### Selection of a crystal by minimum direct gap from crystals that contain magnesium

This search runs through 14 crystals that contain magnesium one at a time, calculating the minimum direct gap with PBEsol in VASP 6.6.1, until one gives 3.287 eV within 0.100 eV. From earlier calculations, the mean nearest-neighbour distance is known for each candidate. The values are:

```
candidate     structure  mean nearest-neighbour distance (Å)
Mg4ZrSiO8          C2/m                                1.901
LiMgSb           P6_3mc                                2.848
Mg4TiSiO8         F-43m                                1.835
Mg3Zn4O7           Imm2                                1.969
Mg2ScGa3O8         R-3m                                1.994
BaMg2Sb2          P-3m1                                3.007
MgZn5O6              Cm                                1.970
MgCd4S5           I-4m2                                2.502
Li4Mg2SiGeO8         Pm                                1.798
Mg2ScTaO6          Pmm2                                1.909
Na2MgCl4           Pbam                                2.572
Mg2Zn3Te5          Imm2                                2.662
Mg5HgTeSe5         P3m1                                2.598
MgSb2O6        P4_2/mnm                                2.002
```

The choice of the next candidate follows a trend from earlier results for crystals that contain magnesium: where the mean nearest-neighbour distance is larger, the minimum direct gap is mostly smaller.

1. First, Mg2ScTaO6 is calculated. Result: 2.551 eV.
2. The value is too low. The candidate Li4Mg2SiGeO8 has a smaller mean nearest-neighbour distance, 1.798 Å, and its result is 4.256 eV.
3. By a linear estimate, the target corresponds to a mean nearest-neighbour distance of about 1.861 Å. Among the remaining crystals, Mg4TiSiO8 at 1.835 Å is closest. It gives 4.650 eV.
4. Contrary to the rule of thumb, Mg4TiSiO8 lies further from the target. Factors other than the mean nearest-neighbour distance play a part. The search goes on. Since the value is above the target, the search moves to a larger mean nearest-neighbour distance. Mg4ZrSiO8, at 1.901 Å, yields 3.248 eV.

With this result inside the tolerance, the crystal is identified and the search is complete after four runs.